## Screening of crystals of space group I-4m2 for a target maximum zone-centre phonon frequency without LO shift

To identify a crystal with a maximum zone-centre phonon frequency without LO shift of 1014.0 cm⁻¹ (tolerance 20.0 cm⁻¹) among 13 crystals of space group I-4m2, PBE calculations were run in VASP 6.6.1 for one candidate at a time. For each candidate, the mean nearest-neighbour distance was already available from earlier calculations and is listed here.

```
candidate   mean nearest-neighbour distance (Å)
YTaSi2O8                                   1.73
Be4CdSe5                                   2.30
Cd5Te2S3                                   2.67
Sc2GeSe4                                   2.69
HfTiO4                                     2.00
AlGa2As3                                   2.48
Mg5Te2SeS2                                 2.60
AlIn2SbP2                                  2.56
Al2Ga3P5                                   2.38
Al2Ga3N5                                   1.94
Al2Ga3As5                                  2.49
Zn2HgTe2Se                                 2.64
Zn5TeSe2S2                                 2.45
```

Earlier results for crystals of space group I-4m2 showed that those with a larger mean nearest-neighbour distance mostly had a lower maximum zone-centre phonon frequency without LO shift. This guided the choice of candidates.

For HfTiO4, the first crystal calculated, the result was 660.3 cm⁻¹. As the last result was too low, the search moved to a smaller mean nearest-neighbour distance and took YTaSi2O8 (1.73 Å), giving 1024.0 cm⁻¹. With this result, the crystal that was looked for had been found.